Using MACE-MPA-0 in MACE, we search for the share of Ta replaced by Nb at which the lattice parameter b of HfTaSi (Fmmm) lies within 0.0009 Å of 8.7999 Å. We are restricted to the settings 0, 8.33, 12.5 and 25 %, and no other runs can be performed.

A first calculation at 25 % yields 8.8166 Å. With the first setting taken from one end of the range, the value it gives is too high, and so the search can only continue in one direction. Moving on to 8.33 %, we obtain 8.8048 Å. The straight line through the two latest runs meets the target at about 1.4 %. Taking the nearest available setting, 0 %, we find 8.7994 Å. This is within the tolerance of the target, so the search ends here.